Determination of the strain along [001] under uniaxial stress that yields a prescribed longitudinal speed of sound in SiC (zinc blende)

A sequence of runs with PBEsol in Quantum ESPRESSO is carried out to identify the strain along [001] under uniaxial stress at which the longitudinal speed of sound of SiC (zinc blende) equals 12.13 km/s within 0.01 km/s. The settings considered here are restricted to -1, 0, +1 and +2 %.

An initial run is made at +1 % and results in 12.06 km/s. The value is too low. To determine which way the setting should be changed, a further run is performed at -1 %, which gives 12.13 km/s. This lies within the tolerance, and the search was concluded after two runs.